At which biaxial strain in the (110) plane does the density of CsI (CsCl type) come to 4.67 g/cm³, within 0.01 g/cm³? We answer this with SCAN calculations in VASP 6.6.1. The available settings are -3.6, -2.4, -1.2 and 0 %. No others can be used.

A run at -1.2 % comes first. It returns 4.51 g/cm³. The value so far is too low. We know that stretching a crystal usually lowers its density. The next setting is therefore -2.4 %. It gives 4.59 g/cm³. A straight line through the last two runs reaches the target at about -3.6 %. The nearest available setting is -3.6 %. It gives 4.67 g/cm³. This matches the target of 4.67 g/cm³ within the tolerance. The search ends after three runs.